Finding a crystal with a chosen electron affinity among sheets that contain selenium

Calculations with PBE0@PBE in GPAW 26.7.0 are used to find which of 12 sheets that contain selenium reaches an electron affinity of 3.861 eV, within 0.050 eV. We go through the candidates one by one. The crystal structures were relaxed beforehand with r2SCAN, a different method from the one used for these values. The band gap of each candidate has been calculated before. These results are collected below.

| candidate | band gap (eV) |
|---|---|
| AlSe | 3.356 |
| In2SeS | 3.055 |
| WSe2 | 2.648 |
| CdMoSeO6 | 5.790 |
| ZrHf3Se6S2 | 2.159 |
| ZrHf3SeS7 | 2.704 |
| ZrHf3Se5S3 | 2.168 |
| Al2GaIn3Te2Se4 | 2.977 |
| PtSnSe4 | 2.197 |
| ZrHf3Se8 | 2.093 |
| Sn3Se4S2 | 2.319 |
| Al3Se2S | 3.377 |

For sheets that contain selenium, earlier results suggest a pattern. Where the band gap is larger, the electron affinity is mostly smaller. We let this guide the search.

1. We start the search with PtSnSe4 and obtain 4.184 eV.
2. We are above the target, so the next crystal should have a larger band gap. ZrHf3SeS7 fits, with 2.704 eV, and gives 4.375 eV.
3. The result for ZrHf3SeS7 moved away from the target, against the rule of thumb. So the band gap is not all that matters. The search goes on. We are above the target, so the next crystal should have a larger band gap. Al3Se2S fits, with 3.377 eV, and gives 3.339 eV.
4. Following the straight line through the last two results leads to a band gap near 3.038 eV. The best match left is In2SeS, at 3.055 eV. Its value is 3.882 eV.

The result lies within the tolerance, so we have found the crystal we wanted after four runs.